Search over share of Se replaced by Te for a set lattice parameter c in In2SeS (R3m)

This entry looks for the share of Se replaced by Te at which In2SeS (R3m) has a lattice parameter c of 8.6735 Å, within 0.0090 Å. The runs use PBE+D3(BJ) in the unnamed code. Calculations can be run at 0, 33.3, 66.7 and 100 % and at no other settings.

At 33.3 %, the first result is 8.5897 Å. This is too low. One run does not show which way to go, so a second run is made at 66.7 %. It gives 8.6509 Å. Still short of the target, though the last step helped. The search goes on to 100 %. There the value is 8.6731 Å. That is within the allowed distance from 8.6735 Å. The search is complete.